At what biaxial strain in the (0001) plane does the volume per atom of Cd2HgSeS2 (P3m1) reach 27.201 Å³, within 0.030 Å³? We answer this with PET-MAD-S 1.6 calculations in UPET 0.3.1. Only -0.8, 0, +0.8 and +1.6 % can be used as settings for the runs.

The run at 0 % comes out at 26.762 Å³. At this stage the value is too low. Given that stretching a crystal usually gives it more volume, the next setting is +1.6 %, at 27.210 Å³. That meets the tolerance, and the search finishes after two runs.